Runs with PBEsol in GPAW are used to find the biaxial strain in the (0001) plane that brings the volume per atom of TiSiC2 (R3m) to 11.45 Å³, within 0.03 Å³. Calculations are available only at -1, 0, +1 and +2 %.

A first run at 0 % yields 11.63 Å³.

The value so far is too high. Since stretching a crystal usually gives it more volume, the next setting is −1 %, which gives 11.46 Å³.

This is within the tolerance, so the search ends after two runs.